The question is at which biaxial strain in the (0001) plane the density of SnS2 (CdI2 type) reaches 4.62 g/cm³, within 0.01 g/cm³. This can be answered with calculations using r2SCAN+D3(BJ) in GPAW. Runs can be set up at -3.6, -2.4, -1.2 and 0 %, but not at any setting other than these.

The first calculation is at 0 % and yields 4.41 g/cm³. So far the result is too low, and because stretching a crystal usually lowers its density, the search moves to -1.2 %. That run gives 4.48 g/cm³. A straight line through the last two runs reaches the target at about -3.6 %. The nearest available setting is -3.6 %, which gives 4.63 g/cm³. That counts as a match for the target, and the search is finished after three runs.

Below is a summary of the runs discussed so far, listed in the order they were done.

| strain (%) | density (g/cm³) |
|---|---|
| 0 | 4.41 |
| -1.2 | 4.48 |
| -3.6 | 4.63 |